We want the biaxial strain in the (11-20) plane at which the band gap of MgZnO2 (R-3m) reaches 2.341 eV, within 0.010 eV. PBEsol calculations in VASP answer this. The runs exist for -1.5, -0.75, 0, +0.75 and +1.5 %, and for no other settings.

Run one uses +0.75 % and yields 2.445 eV.

The value is too high. One run does not show which way to go, so we try 0 %. It gives 2.548 eV.

A straight line through the last two runs reaches the target at about +1.51 %. The nearest available setting is +1.5 %. It gives 2.341 eV.

This is close enough. We end the search here.

The table below gives the runs in the sequence they were made.

| strain (%) | band gap (eV) |
|---|---|
| 0.75 | 2.445 |
| 0 | 2.548 |
| 1.5 | 2.341 |